Setting the density of Sc2NbVAl4Sb4 (C222) by means of the biaxial strain in the (010) plane

The question here is at which biaxial strain in the (010) plane the density of Sc2NbVAl4Sb4 (C222) reaches 6.21 g/cm³, within 0.02 g/cm³. I answered it with PBEsol calculations in VASP. Only a fixed set of settings could be run, namely -1.6, -0.8, 0, +0.8 and +1.6 %.

The starting point was +0.8 %, where the value came out as 5.97 g/cm³. The last result was too low, and because stretching a crystal usually lowers its density, the following run used 0 %. It returned 6.05 g/cm³. The last two runs, joined by a straight line, point to about -1.60 %. I therefore calculated at -1.6 % and obtained 6.21 g/cm³. The result meets the target of 6.21 g/cm³ within the tolerance, which ended the search after three runs.